The task is to find which of 13 crystals that contain zirconium has a mean nearest-neighbour distance of 1.96 Å, within 0.02 Å. The mean nearest-neighbour distance is calculated for one candidate at a time, with r2SCAN+D3(BJ) in the unnamed plane-wave code. Each candidate appears below with its known mean atomic mass.

```
candidate	structure	mean atomic mass (u)
ZrHf2TiS8	P2/m	63
ZrTiSe4	P2/m	76
ZrHf2TiO8	R3m	52
ScZrTaO6	P4_2nm	46
Zr4Se3S5	P1	64
SrZrAl2O6	P4/mmm	33
Na2La2Zr3O10	I4/mmm	45
ZrO2	I4_1/amd	41
ZrHf2TiO8	C222	52
ZrHf2TeSeS4	Cm	87
ZrTiSi2	Pmn2_1	49
ZrHfSiGeO8	I-4	42
ZrTiSe4	C2/m	76
```

For crystals that contain zirconium, earlier results link mean atomic mass and mean nearest-neighbour distance. A higher value of one mostly comes with a higher value of the other. The choice of candidates follows this.

The first candidate is ZrHf2TiS8. Its mean nearest-neighbour distance comes out as 2.50 Å.

Too high a value calls for a lower mean atomic mass. The next candidate is SrZrAl2O6, at 33 u. The result is 1.97 Å.

This is within the tolerance. This crystal is the one sought.